KZn2BCl2O3 (R32): which biaxial strain in the (0001) plane gave the volume per atom we were after

We used UPET with PET-OMat-S to work out which biaxial strain in the (0001) plane gave KZn2BCl2O3 (R32) a volume per atom of 21.57 Å³, allowing 0.02 Å³ either way. Only the settings -1.6, -0.8, 0, +0.8 and +1.6 % are admissible for the calculations.

We opened with a run at +0.8 %. It returned 21.70 Å³. Since stretching a crystal usually gives it more volume, and our value was too high, we went to −0.8 % next. It came out at 21.49 Å³. Joining the last two results with a straight line pointed to about −0.19 % for the target. The run at 0 %, the nearest available setting, gave 21.58 Å³. That was within the tolerance, so we stopped there.